This search looks for the thickness of a film with (101) faces that brings the density of states near the Fermi level of Zr2Al (I4/mcm) to 1.198 states/eV per atom, within 0.020 states/eV per atom, using PBE in Quantum ESPRESSO. We can run at 4.2, 8.5, 12.7 and 16.9 Å, nothing in between.

Run one is at 4.2 Å and gives 1.486 states/eV per atom. First run at an end of the range: too high. Remaining settings all lie on one side, and 8.5 Å is next, with 1.189 states/eV per atom. The search ends with this run, as the result lies within the tolerance.